Which pressure gives H4SeCN2 (Pmc2_1) a band gap of 2.604 eV, within 0.010 eV? Calculations with LDA in GPAW settle this. The crystal structures used here are relaxed beforehand with HSE06+D3. We pick the answer from 0, 1, 2 and 3 GPa, because those are the only settings we can run.

At 0 GPa, the first calculation yields 2.768 eV. We begin at the edge of the range and get a value that is too high. This leaves one direction open, so we continue with 2 GPa and obtain 2.601 eV. That is close enough to the target of 2.604 eV, and the search ends. Interpolating between the runs, exactly 2.604 eV lies at about 1.96 GPa.